## Looking among crystals that contain titanium for a set formation energy

One at a time, 11 crystals that contain titanium are calculated with PBEsol in the unnamed code until one has a formation energy of −0.57 eV/atom, within 0.08 eV/atom. Earlier calculations give the mean nearest-neighbour distance of each candidate, as listed below.

```
candidate   structure  mean nearest-neighbour distance (Å)
TiPbTeO2         I4mm                               2.3068
TiNbV2O8         Cmmm                               1.9411
Ti2MoGe2       P4/mbm                               2.5244
HfTi3N4          Pmmm                               2.1146
Zr2TiMoN4        P3m1                               2.2109
Ti4CN2          I-4m2                               2.0583
BaSrTi2O6      P4/mmm                               2.1168
Ti3NbMn4         C2/m                               2.5455
Ti3TaSi4         Pmmm                               2.5851
Zr2HfTiSi8         Cm                               2.5339
Ti2NbCN2       I4/mmm                               2.1123
```

Among crystals that contain titanium, a larger mean nearest-neighbour distance has mostly gone with a higher formation energy in earlier results. The search uses this as a guide, within crystals that contain titanium.

Starting with TiNbV2O8, the result is −2.66 eV/atom.

Since the value is too low, Zr2HfTiSi8 is chosen for its larger mean nearest-neighbour distance of 2.5339 Å. Its result is −0.70 eV/atom.

A straight line through the last two results puts the target at a mean nearest-neighbour distance of about 2.5732 Å. Of those left, Ti3TaSi4 comes nearest (2.5851 Å) and gives −0.54 eV/atom.

This crystal is the one sought. The search is complete after three runs.